### Finding a wanted Debye temperature among crystals that contain aluminium

Among 14 crystals that contain aluminium, we look for a Debye temperature of 468.5 K, give or take 10.0 K. The candidates are calculated one after another using PET-MAD-S 1.6 in UPET 0.3.1.

Earlier work has given us the mean nearest-neighbour distance for all candidates, shown in the following table.

```
candidate            mean nearest-neighbour distance (Å)
AlPt3 (Cu3Au type)                                 2.756
Al2Ga2InP5 (Imm2)                                  2.388
Al6As3P2N (Cm)                                     2.236
Mg10Al3Tl (Cm)                                     2.873
AlGa2Cd3Bi3Te3 (Cc)                                2.744
AlAgTe2O8 (P2/c)                                   1.911
Al2Ga2SbAsP2 (Pm)                                  2.418
Al2Ga2InAs5 (Imm2)                                 2.479
Al3GaInP5 (R3m)                                    2.381
AlGaS3 (Cc)                                        2.234
Y2Sc3Al2InN8 (Pm)                                  2.225
Al4BiSb3 (Pmm2)                                    2.688
Ta2Al5Cu (P4/mmm)                                  2.696
Al8GaInP10 (Cm)                                    2.374
```

Earlier results give us a hint for crystals that contain aluminium. Those whose mean nearest-neighbour distance is larger mostly have a Debye temperature that is lower, so we pick candidates with that in mind.

1. The first candidate is Al2Ga2InP5, with a Debye temperature of 417.4 K.
2. The value falls short, so we look for a smaller mean nearest-neighbour distance. Al6As3P2N has 2.236 Å and gives 470.8 K.

This crystal is the one we were looking for, and the search stops here.